At which strain along [0001] under uniaxial stress does BaTiO3 (R3m) attain a volume per atom of 13.39 Å³ (tolerance 0.02 Å³)? This is addressed with PET-OMat-S calculations performed in UPET. Calculations are available only at the following settings: -4.5, -3, -1.5 and 0 %.

The search starts at 0 %, giving 13.57 Å³.
It is known that stretching a crystal usually gives it more volume. As the value so far is too high, the search moves to −3 %, which gives 13.24 Å³.
From a straight line through the last two runs, the target lies at about −1.6 %. The run at −1.5 %, the closest available setting, gives 13.40 Å³.
As this is within tolerance of the target value, no further runs are needed.